### Finding the right strain along [001] under uniaxial stress for a chosen volume per atom in Na2SeO4 (Fddd)

The goal is a volume per atom of 14.23 Å³ for Na2SeO4 (Fddd), give or take 0.01 Å³. The question is what strain along [001] under uniaxial stress gets there. We use PBE+D3(BJ) calculations in SIESTA 5.4.2 to find out. Runs were possible at a fixed set of settings only. These were 0, +0.8, +1.6 and +2.4 %.

We start at 0 %. The result is 14.17 Å³. It is known that stretching a crystal usually gives it more volume. With the value too low, the search turns to +0.8 %. The result there is 14.23 Å³. That meets the target of 14.23 Å³, so the search is over.